The task is to find the share of As replaced by P at which In2CdSnAs4 (I-42m) has a density of 5.15 g/cm³. A deviation of 0.04 g/cm³ is allowed. Each run uses PBEsol in VASP. Only a fixed set of settings is available. These are 0, 25, 50, 75 and 100 %.

The first setting tried is 25 %. It yields 5.43 g/cm³. The value is too high. To find the direction, we try 0 %. This gives 5.61 g/cm³. Draw a straight line through the last two results. It meets the target near 64 %. The closest setting we can use is 75 %, which gives 5.03 g/cm³. By a straight line through the last two points, the target lies at about 59 %. We run at 50 %, the nearest setting. This gives 5.24 g/cm³. The settings 50 % and 75 % sit next to each other, and 5.15 g/cm³ lies between their results. The tolerance is not met by either. The nearest result is 5.24 g/cm³, from 50 %. A straight line through both results crosses 5.15 g/cm³ at about 61 %.

Here are all of these runs in one table. The first row is the earliest run.

```
share replaced (%)	density (g/cm³)
25	5.43
0	5.61
75	5.03
50	5.24
```